Target: a maximum atomic spin moment of 3.872 μB (tolerance 0.100 μB) among 9 crystals with the Heusler structure. I run PBEsol in FLEUR on one candidate after another.

For each candidate the density of states near the Fermi level is already known from earlier calculations, as follows.

| candidate | DOS within 0.2 eV of the Fermi level (states/eV per atom) |
|---|---|
| Co2PtGe | 1.3 |
| MnCoSn2 | 1.5 |
| Co2PdGe | 1.2 |
| LuMnRh2 | 0.5 |
| FePd2Pt | 0.8 |
| MnFe2Si | 1.0 |
| Co2NiGe | 1.3 |
| MnAu2Sn | 0.3 |
| PrCdHg2 | 2.5 |

Among crystals with the Heusler structure, a higher density of states near the Fermi level has mostly gone with a smaller maximum atomic spin moment in earlier results, so I let the density of states near the Fermi level guide my choice. First candidate: MnCoSn2. Its maximum atomic spin moment comes out as 2.577 μB. Since the value is too low, I pick FePd2Pt, whose density of states near the Fermi level is lower at 0.8 states/eV per atom. Result: 3.261 μB. Too low. I switch to a lower density of states near the Fermi level, choosing LuMnRh2 at 0.5 states/eV per atom: 3.734 μB. Taking the last two results as a straight line, the target lies at a density of states near the Fermi level near 0.4 states/eV per atom, so I calculate MnAu2Sn (0.3 states/eV per atom) next: 4.016 μB. No match found. I made four runs in total. The data so far and the search rule suggest the crystal should have a density of states near the Fermi level from 0.3 states/eV per atom to 0.5 states/eV per atom, but every candidate left untried falls outside that range. The closest was LuMnRh2 (3.734 μB).